## Which of the crystals of three elements has the wanted formation energy

Here the target is a formation energy of -1.8686 eV/atom, within 0.1000 eV/atom. There are 12 crystals of three elements to choose from. We work through them one at a time with vdW-DF-C09 in SIESTA. From earlier calculations we have the volume per atom of all candidates. The table lists them.

```
candidate,structure,volume per atom (Å³)
MnHg2Ge2,Fmmm,19.186
SrHfO2,R3m,18.168
GaHO2,R-3m,7.880
TaCuO3,R-3c,11.010
Zn2CdTe3,I-4m2,31.025
GaIn4P5,I-4,24.882
ZnGeO2,P3m1,14.018
LiTaO3,R3c,10.562
Al2MoO6,P-31m,9.416
CaTiN2,I-42d,13.868
Ba3SbAs,Pm-3m,44.988
Al2CuPt,P-6m2,14.389
```

Earlier work on crystals of three elements helps here. In those crystals, the formation energy mostly rises as the volume per atom rises. So we pick candidates accordingly.

First up is MnHg2Ge2, with a result of 0.0156 eV/atom.

Too high. The next candidate should have a smaller volume per atom. We take Al2MoO6 (9.416 Å³), which gives -2.7156 eV/atom.

A straight line through the last two results puts the target at a volume per atom of about 12.446 Å³. Of the candidates left, CaTiN2 comes nearest, at 13.868 Å³, and it gave -1.8153 eV/atom.

The search ends here. This crystal is the one.